## Which biaxial strain in the (0001) plane gives ZrSn3S8 (R-3m) the right density

The question here is at which biaxial strain in the (0001) plane the density of ZrSn3S8 (R-3m) reaches 3.951 g/cm³, within 0.007 g/cm³. We'll answer it with PBE calculations in GPAW. We can only run it at -0.75, 0, +0.75 and +1.5 %, so those are the settings to pick from.

The first run, at 0 %, gives 4.000 g/cm³.

The value so far is too high, and we know that stretching a crystal usually lowers its density. That points us to +0.75 %, which gives 3.954 g/cm³.

So we're within the tolerance, and that ends the search.